## Finding the pressure that gives ZnGeP2 (chalcopyrite) a chosen band gap

We asked at which pressure the band gap of ZnGeP2 (chalcopyrite) reaches 1.03 eV, to within 0.01 eV, and answered this with PBEsol calculations in the unnamed code. The setting can take only the values -1, 0, 0.9, 2.1, 4.5, 9, 15, 22.5 and 30 GPa, and no other values were available for the calculations.

The first run, at 0 GPa, gives 1.07 eV. This lies above the target. To learn in which direction the value changes, a second run was made at 9 GPa, giving 0.92 eV. The linear estimate based on the last two runs is about 2.40 GPa. At 2.1 GPa, the nearest setting available, the result is 1.03 eV. That result lies within the tolerance, so the search stops after three runs.

The following table gives the complete list of runs, kept in the order in which they were done.

| pressure (GPa) | band gap (eV) |
|---|---|
| 0 | 1.07 |
| 9 | 0.92 |
| 2.1 | 1.03 |